# Adjusting pressure to reach a target lattice parameter c in MnHO2 (P2_1/c)

Calculations at the PBE+U level in SIESTA are used here to find at which pressure the lattice parameter c of MnHO2 (P2_1/c) equals 5.3447 Å, within 0.0090 Å. We can run the calculations at 0, 4, 8 and 16 GPa, and at no other settings.

A first run at 4 GPa comes out at 5.2900 Å.
Our value at this stage is too low, and pressure usually shortens the lattice parameters. The next setting is therefore 0 GPa, with a result of 5.3462 Å.
The search is complete after two runs, since the value meets the tolerance.